# Finding the biaxial strain in the (001) plane that gives Ba3AlAs3 (Cmce) a target density

We look for the biaxial strain in the (001) plane at which Ba3AlAs3 (Cmce) has a density of 4.86 g/cm³, within 0.02 g/cm³, and run PBEsol calculations in the unnamed code to find it. The data set contains runs at 0, +1.5, +3 and +4.5 % only.

The search begins at 0 %, which gives 4.97 g/cm³.

The value so far is too high. Since stretching a crystal usually lowers its density, the search moves to +3 %, which gives 4.75 g/cm³.

A straight line through the two latest runs hits the target at roughly +1.5 %. At +1.5 %, the nearest available setting, the result is 4.86 g/cm³.

With this result inside the tolerance, the search is complete.